## Candidates among crystals of space group P2_1/c for a specified band gap

This brief looks among 13 crystals of space group P2_1/c for one with a band gap of 0.52 eV, with a tolerance of 0.10 eV. Runs use PBEsol in CP2K, one candidate at a time. Earlier calculations give the formation energy of each candidate:

| candidate | formation energy (eV/atom) |
|---|---|
| PdPtAs4 | -0.42 |
| Ca2GeO4 | -2.55 |
| Pt2SiGe | -0.61 |
| WO3 | -2.29 |
| WSe3 | -0.03 |
| PdSeS | -0.27 |
| CaBiO3 | -1.88 |
| HfGeO4 | -2.60 |
| ZrHfO4 | -3.56 |
| BaMgTe4 | -0.75 |
| ScTaO4 | -3.31 |
| NbNO | -1.88 |
| KAgO2 | -0.62 |

Guide for the choice: in earlier results for crystals of space group P2_1/c, crystals with a higher formation energy have mostly had a smaller band gap.

First, CaBiO3: 0.68 eV. Too high. I pick KAgO2, with a higher formation energy of -0.62 eV/atom, and get 0.53 eV. The result is close enough to 0.52 eV. I take this crystal as the answer.